We ask at which share of Ge replaced by C the mean nearest-neighbour distance of Ge5Sn3 (P-43m) reaches 1.8911 Å, within 0.0300 Å, and answer this with MACE-MPA-0 calculations in MACE 0.3.16. Runs are available at 0, 20, 60, 80 and 100 % and at no other settings.

The first run, at 80 %, gives 2.0688 Å. The result is above the target, but from one run the direction to take is unclear. A run at 100 % gives 1.8725 Å. This is close enough to 1.8911 Å to satisfy the tolerance, and the search stops at this point. If we interpolate between the calculated points, a value of exactly 1.8911 Å corresponds to about 98.1 %.